WN (WC type): finding the share of W replaced by Mo that gives a target volume per atom

The question addressed by these r2SCAN calculations in the unnamed plane-wave code is at which share of W replaced by Mo the volume per atom of WN (WC type) equals 10.162 Å³, within a tolerance of 0.005 Å³. Only the settings 0, 25, 50, 75 and 100 % were available for the runs.

A first calculation at 100 % returns 10.074 Å³. The opening run sat at one end of the available settings, and the value it produced was too low. The remaining candidates all lie on one side, so 50 % comes next. Its result is 10.141 Å³.

From the last two runs, a linear estimate puts the target at about 34 %. The closest setting available is 25 %, and there the result is 10.164 Å³. That value is close enough to the target of 10.162 Å³, and no further runs are needed.